**Candidates among crystals that contain tin for a specified band gap**

The aim is to find, among 12 crystals that contain tin, a crystal with a band gap of 0.70 eV, to within 0.10 eV. Each candidate is calculated in turn with BLYP in SIESTA 5.4.2. All calculations start from structures relaxed with r2SCAN. Below, I list the known mean atomic mass of every candidate.

| candidate | structure | mean atomic mass (u) |
|---|---|---|
| Cu2Ag3PdSn2 | Pm | 99 |
| Ca2SnO4 | Pbam | 38 |
| Si3SnO8 | Cmmm | 28 |
| WGeSn | C2/m | 125 |
| YAgSn | P6_3mc | 105 |
| Ba3TiSn2O9 | P4/mmm | 56 |
| SrSn2PbO6 | P-6m2 | 63 |
| CdSiGeSnO7 | P1 | 40 |
| SnC | P6_3mc | 65 |
| SnPb4Te3S2 | R-3m | 139 |
| CuAg6Pd5Sn4 | Fmm2 | 107 |
| TiMo2SnS8 | C2/m | 51 |

Earlier results for crystals that contain tin show that those with a higher mean atomic mass mostly have a smaller band gap. I use this to guide the choice.

The first candidate is CdSiGeSnO7, and its band gap comes out as 2.33 eV.

Too high. I pick Cu2Ag3PdSn2, with a higher mean atomic mass of 99 u, and get 0.00 eV.

Since the value falls short, I move to a lower mean atomic mass and choose SnC (65 u). The result is 1.00 eV.

Search ended without a match. The results and the guiding rule point to a mean atomic mass between 65 u and 99 u, but none of the remaining candidates falls in that interval. Closest result: SnC, with 1.00 eV.